Search over the strain along [100] under uniaxial stress for a target minimum direct gap of KLaSn2O6 (P4/mmm)

This search looked for the strain along [100] under uniaxial stress that gave KLaSn2O6 (P4/mmm) a minimum direct gap of 2.770 eV, within 0.010 eV. The minimum direct gap was calculated with r2SCAN, using VASP. Calculations could be done only for the settings -2.4, -1.2, 0, +1.2 and +2.4 %, and no values between or beyond these were available.

At 0 %, the first calculation gave 2.843 eV. The value was above the target. Since one run could not show the direction, a second run was made at +2.4 %, which gave 2.690 eV.

A straight line through the last two runs reached the target at about +1.1 %. The nearest available setting was +1.2 %, which gave 2.766 eV. The result was within the tolerance, and the search ended here after three runs.